## Searching crystals of space group P3m1 that contain nitrogen for a target effective hole mass

Which of 8 crystals of space group P3m1 that contain nitrogen has an effective hole mass of 0.68 mₑ, within 0.02 mₑ? We calculated the effective hole mass for one candidate at a time with AM05 in VASP.

For each candidate, the minimum direct gap from earlier calculations is as follows:

| candidate | minimum direct gap (eV) |
|---|---|
| AlIn2N3 | 0.38 |
| ScAl4BN6 | 2.36 |
| Al4GaBN6 | 3.59 |
| YAlInN3 | 1.91 |
| GaBPN | 0.48 |
| AlBN2 | 5.07 |
| YAl4BN6 | 2.09 |
| AlGa2N3 | 2.39 |

The choice is guided by earlier results for crystals of space group P3m1 that contain nitrogen: in these, a larger minimum direct gap usually comes with a larger effective hole mass.

1. For YAl4BN6, the first candidate, the effective hole mass is 0.74 mₑ.
2. The result is above the target, so we moved to YAlInN3, whose minimum direct gap is smaller at 1.91 eV. It gives 0.68 mₑ.

This crystal matches the target of 0.68 mₑ, and the search stops.